Using the unnamed code and PBEsol, we look for the biaxial strain in the (0001) plane at which the calculated density of HfTa4C5 (R-3m) equals 14.491 g/cm³, allowing a deviation of 0.020 g/cm³. Keep in mind that runs are available only at -1, -0.5, 0, +0.5 and +1 %, so the answer has to be one of these values.

A first run at 0 % gives a value of 14.311 g/cm³.

Since the value is too low and stretching a crystal usually lowers its density, there is no need to test settings on the other side. The next run, at -0.5 %, produces 14.401 g/cm³.

If we draw a straight line through the two most recent results, it meets the target near -1.00 %. We therefore run at -1 %, the closest setting we can use, and get 14.492 g/cm³.

Since the value now falls within the tolerance, no further runs are needed, and the search finishes after three runs.

For reference, all of these runs are collected in the following table in the order they were made.

| strain (%) | density (g/cm³) |
|---|---|
| 0 | 14.311 |
| -0.5 | 14.401 |
| -1 | 14.492 |